For MgZn2CdO4 (Pm), the biaxial strain in the (010) plane is varied until the mean nearest-neighbour distance comes to 1.9939 Å within 0.0009 Å. Runs use VASP 6.6.1 with PBEsol. Runs are possible only at -1, 0, +1 and +2 %.

The search starts at +2 % with a result of 2.0015 Å. The current value is too high. Since stretching a crystal usually moves its atoms apart, the next run uses +1 %, which gives 1.9942 Å. The tolerance is met, which completes the search after two runs.